Matching a required maximum atomic spin moment within crystals that contain palladium

Out of 10 crystals that contain palladium, I want one whose maximum atomic spin moment comes to 0.997 μB within 0.100 μB. The calculations use LAK in VASP, and I do them for one candidate at a time. The geometries come from an earlier relaxation with PBEsol. I collected the density of states near the Fermi level of the candidates from earlier calculations in the following table.

```
candidate  structure  DOS within 0.2 eV of the Fermi level (states/eV per atom)
Co3PdPt3          R3                                                       0.56
CoPd         WC type                                                       0.86
Fe3Pd           Cmmm                                                       0.72
Mn2FePd3        Pmmm                                                       0.42
NiPd            R-3m                                                       1.02
Fe2Pd3Pt3       P4mm                                                       0.53
FePd3           C2/m                                                       0.69
FeCoNiPd        Pmmm                                                       0.39
Ni6PdPt       P4/mmm                                                       1.10
Co3Ni3Pd          R3                                                       0.84
```

Earlier results for crystals that contain palladium show that those with a higher density of states near the Fermi level mostly have a smaller maximum atomic spin moment. This relation guides the choice among the candidates.

I began with FeCoNiPd. Its maximum atomic spin moment comes out as 3.190 μB. The value lies above the target, which points to a higher density of states near the Fermi level. The next candidate is CoPd, with 0.86 states/eV per atom, and it yields 2.122 μB. That is too high, so the next candidate should have a higher density of states near the Fermi level. I chose Ni6PdPt, whose density of states near the Fermi level is 1.10 states/eV per atom. It gives 0.945 μB. That matches the target of 0.997 μB, and the search ends after three runs.